# Finding the share of P replaced by Sb at which LaP (rock salt) has the wanted shear modulus

We want to find the share of P replaced by Sb at which the shear modulus of LaP (rock salt) comes to 34 GPa, to within 1 GPa, using PBEsol calculations in VASP 6.6.1. The available settings are 0, 25, 50, 75 and 100 %, and any answer must come from this list.

The search begins at 50 %, with a result of 37 GPa.

That is too high, and one run does not tell us which way to go, so we made a second run at 75 %. It gives 34 GPa. That result falls inside the tolerance, and the search ends after two runs.